Which of 13 crystals that contain manganese has a longitudinal speed of sound of 6.238 km/s, within 0.100 km/s? The longitudinal speed of sound is calculated with MACE-MPA-0 in MACE 0.3.16, one candidate at a time. Earlier calculations give the mean nearest-neighbour distance of all candidates. They are collected in the following table.

```
candidate	structure	mean nearest-neighbour distance (Å)
Mn2Si5	P4/mmm	2.363
Mn2FeNi	P4/mmm	2.492
SrMnPb2	I4/mmm	3.110
MnFe2	P-3m1	2.441
MnFe2Pd	P-6m2	2.522
MnFe7B4	Cmm2	2.141
MnCo2Ni2CuPt2	P4/mmm	2.545
Mn6ZnHgCN	P4mm	2.114
Mn3GaCo4	I4/mmm	2.478
NaScMn4As4	C2/m	2.496
Nb2MnB2	P4/mbm	2.163
MnCoCuPd	Pmm2	2.534
MnFeNi2	C2/m	2.512
```

For crystals that contain manganese, a larger mean nearest-neighbour distance has mostly been found together with a lower longitudinal speed of sound in earlier results. The next candidate was selected on this basis.

1. SrMnPb2 is calculated first: 2.301 km/s.
2. The value falls short of the target. A smaller mean nearest-neighbour distance is chosen, that of Mn3GaCo4 (2.478 Å), giving 6.226 km/s.

This crystal is the one sought, and the search ends here.